A target mean nearest-neighbour distance of 2.6181 Å for In4Se3S (single layer), within 0.0020 Å, is approached by varying the biaxial strain in its plane, with each run computed using PET-OMAD-S in UPET. No settings other than 0, +1, +2 and +4 % were available for the calculations.

The search is started at 0 %, where 2.5979 Å is obtained. +1 % was tried next, because the value so far was too low and stretching a crystal usually moves its atoms apart. It gave 2.6073 Å. Linear estimation based on the last two runs gives a setting of about +2.1 %. The run at +2 %, the closest available, results in 2.6169 Å. This result is within the tolerance, so the search was concluded.